Using VASP 6.6.1 with PBE, we searched for the biaxial strain in the (0001) plane that brought the volume per atom of Sc2GaInO6 (R3) to 11.932 Å³, within a tolerance of 0.010 Å³. Only the settings 0, +0.5, +1 and +1.5 % were available for the calculations.

At 0 %, the initial run resulted in 11.839 Å³. It is known that stretching a crystal usually gives it more volume. As the current value was too low, +0.5 % was tried next and yielded 11.904 Å³.

The previous step moved toward the target without reaching it. A run further along, at +1 %, yielded 11.970 Å³. Although the target of 11.932 Å³ lay between the results for the neighbouring settings +0.5 % and +1 %, neither was within the tolerance, and the search therefore found no suitable setting. The best result was 11.904 Å³, for +0.5 %. Interpolating linearly between the two gave an estimate of about +0.71 %.